## Which of the crystals that contain manganese has the wanted density of states near the Fermi level

Our goal is a crystal with a density of states near the Fermi level of 0.532 states/eV per atom, allowing 0.030 states/eV per atom either way. There are 8 crystals that contain manganese to choose from, and each calculation, done with rSCAN in VASP, covers one of them. For each candidate, the volume per atom is known from earlier calculations and is shown in the table.

| candidate | volume per atom (Å³) |
|---|---|
| MnNi (CsCl type) | 12.4 |
| MnAu2 (I4/mmm) | 16.7 |
| MnCo2Pb (Heusler) | 13.9 |
| MnInCo2 (Heusler) | 13.4 |
| Mn3NiN (Pm-3m) | 9.9 |
| MnPd2Sb (Heusler) | 16.7 |
| MnCo2Sn (Heusler) | 13.1 |
| MnNi2Sb (Heusler) | 13.6 |

For crystals that contain manganese, earlier results show the volume per atom and the density of states near the Fermi level mostly moving in opposite directions, so a larger volume per atom suggests a lower density of states near the Fermi level. That guides our choice.

1. As a first try we take MnCo2Sn. The calculated density of states near the Fermi level is 0.398 states/eV per atom.
2. Since the result is too low, MnNi comes next. Its volume per atom of 12.4 Å³ is smaller. The calculation gives 0.533 states/eV per atom.

This crystal fits the target, and the search is done.